Target: lattice parameter c of Zn4CdTe5 (Cm) at 18.29 Å ± 0.08 Å. Variable: share of Zn replaced by Mg. Method PBEsol, program VASP 6.6.1. Runs are available only at 0, 12.5, 62.5, 87.5 and 100 %.

Initial setting 87.5 %, result 18.69 Å. Above target, direction unknown from one point. Second run at 62.5 % gives 18.48 Å. Right direction, not far enough. Next at 12.5 %: 18.08 Å. The two neighbouring settings 12.5 % and 62.5 % bracket the target of 18.29 Å, yet both results are outside the tolerance, so the search stops here. Nearest result: 18.48 Å, for 62.5 %. Linear estimate of where the target would be reached: 39 %.